**On the share of Ga replaced by Al required for a given volume per atom of Ga2BP3 (Pm)**

This section seeks the share of Ga replaced by Al that brings the volume per atom of Ga2BP3 (Pm) to 17.550 Å³ within 0.004 Å³, using a series of PBE calculations in VASP. The set of settings at which calculations were possible is limited to 0, 25, 50, 75 and 100 %.

The first calculation, at 25 %, gives 17.507 Å³.
The value lies below the target. To establish the direction in which to proceed, a second run is made at 0 %, with the result 17.482 Å³.
On a linear estimate from the last two points, the target should be reached at roughly 68 %. At 75 %, the nearest setting available, the calculation gives 17.562 Å³.
The results at 25 % and 75 % lie on either side of the target, so the next run is placed between them, at 50 %. It gives 17.540 Å³.
No setting satisfies the requirement. The target, 17.550 Å³, falls between the results obtained with the neighbouring settings 50 % and 75 %, and neither is within the tolerance. Setting 50 % comes nearest, with 17.540 Å³. Interpolating linearly between the two gives approximately 61 %.